Starting from 10 crystals of four elements, candidates were calculated one by one with rVV10 in VASP to find one with a minimum direct gap of 1.882 eV, within 0.060 eV. Values of the volume per atom were available from earlier calculations for all candidates. They are collected in the table below.

```
candidate           volume per atom (Å³)
BaMoGeO6 (P312)                   15.017
SrMoGeO6 (P312)                   13.763
H9C14NO (P2_1/c)                   9.130
GeBi3SbTe7 (P3m1)                 34.546
InBi2SbS6 (R3m)                   25.431
YPbAsI2 (P-6m2)                   44.885
H4SeCN2 (P2_12_12)                11.612
WMoTe2S2 (P3m1)                   22.486
CaMoGeO6 (P312)                   12.685
ScGe2SbSe5 (P3m1)                 25.244
```

The choice of the next candidate was guided by earlier results for crystals of four elements: in these, a larger volume per atom was mostly found together with a smaller minimum direct gap.

1. The search began with WMoTe2S2, whose minimum direct gap came out as 1.144 eV.
2. Being too low, this pointed to a crystal with a smaller volume per atom. The choice was CaMoGeO6, with 12.685 Å³, and it gave 1.907 eV.

The value was within the tolerance, so this crystal was taken as the result of the search.